Which of the 11 crystals that contain indium reaches a maximum lasting d-shell moment of 0.91 μB, within 0.10 μB, follows from calculations with PBEsol+DMFT in w2dynamics, run for one candidate at a time. A separate method, r2SCAN, supplies the relaxed crystal structures used here. The DMFT results are for the paramagnetic state at 600 K.

The following table gives the maximum instantaneous d-shell moment of each candidate from earlier calculations.

| candidate | max. instantaneous moment of a d shell (μB) |
|---|---|
| AlIn2Fe3Co6 (Immm) | 2.8 |
| In3Ni2 (P-3m1) | 1.0 |
| InAuPd2 (P4/mmm) | 0.7 |
| HfInIrRu (F-43m) | 1.4 |
| TiMnInPt (F-43m) | 3.5 |
| InNiSn (half-Heusler) | 0.9 |
| GaInCuO4 (R3m) | 1.0 |
| InNi4Sn2Sb (I4/mmm) | 0.9 |
| In2Rh (antifluorite) | 1.1 |
| Nb15In (Pm-3m) | 1.7 |
| InMoO4 (Cmmm) | 1.6 |

Among crystals that contain indium, a larger maximum instantaneous d-shell moment mostly goes with a larger maximum lasting d-shell moment, according to earlier results. The search uses this to choose candidates. Starting with InNiSn, the search obtains 0.03 μB. Too low. A candidate with a larger maximum instantaneous d-shell moment follows, namely InMoO4 at 1.6 μB, and yields 0.93 μB. InMoO4 meets the target with 0.93 μB, after two runs.